Which of the sheets that contain sulfur meets a target minimum direct gap

The aim is to find, among 11 sheets that contain sulfur, one with a minimum direct gap of 0.499 eV, within 0.040 eV. Candidates are calculated one by one with PBE+D3(BJ) in GPAW.

From earlier calculations, the candidates have the following mean nearest-neighbour distances:

```
candidate                     form  mean nearest-neighbour distance (Å)
Hf2SeS3                   2 layers                                 2.56
BiSbS3                    3 layers                                 2.73
Pd3P2S8                   3 layers                                 2.12
In8Se5S3                  2 layers                                 2.59
ZrHfSe3S              single layer                                 2.61
ScInTe2S       parallel, S over In                                 2.75
SiSeS      turned 180°, Se over Si                                 2.37
MoSeS       turned 180°, Se over S                                 2.45
NbReWS6                   2 layers                                 2.40
Al2SeS         parallel, Se over S                                 2.38
LaBiS2O               single layer                                 2.51
```

In earlier results for sheets that contain sulfur, those with a larger mean nearest-neighbour distance mostly have a smaller minimum direct gap. The choice of candidate follows this trend.

The search starts with Pd3P2S8, which gives 1.630 eV.

This is too high, so the next candidate has a larger mean nearest-neighbour distance: LaBiS2O, at 2.51 Å. It gives 0.856 eV.

By a linear estimate from the last two results, the target lies near a mean nearest-neighbour distance of 2.69 Å. The closest candidate left is BiSbS3 (2.73 Å), which yields 0.516 eV.

The search ends here. This crystal meets the target of 0.499 eV.